Our question is simple to state: what pressure brings the lattice parameter b of HfSi2O6 (C222) to 9.57 Å, to within 0.03 Å? Calculations with SevenNet-0 in SevenNet will tell us. Runs are available at 0, 4, 8 and 12 GPa and at no other settings.

We start at 0 GPa and get 9.91 Å.
Our current value is too high. Because pressure usually shortens the lattice parameters, the next run uses 4 GPa, and the result is 9.74 Å.
From a linear estimate through the last two runs we get about 8.0 GPa, so we run at the nearest available setting, 8 GPa. It gives 9.55 Å.
We are now close enough to the target of 9.57 Å, and the search is complete after three runs.

To close this part, the following table gathers all the runs in the order they were carried out.

```
pressure (GPa)	b (Å)
0	9.91
4	9.74
8	9.55
```